The question is at which biaxial strain in the (110) plane the mean nearest-neighbour distance of Al2BAs3 (I-4m2) reaches 2.300 Å, within 0.001 Å. I answered it with calculations using PET-MAD-S 1.6 in UPET 0.3.1. Keep in mind that calculations could only be done for -1.5, -1, -0.5 and 0 %.

The first run, at 0 %, gives 2.309 Å.
Here the physics helps: stretching a crystal usually moves its atoms apart. With the current value too high, the search moves to −0.5 %, giving 2.304 Å.
A straight line through the last two runs reaches the target at about −0.90 %. The nearest available setting is −1 %, which gives 2.300 Å.
That matches 2.300 Å within tolerance, so the search is done.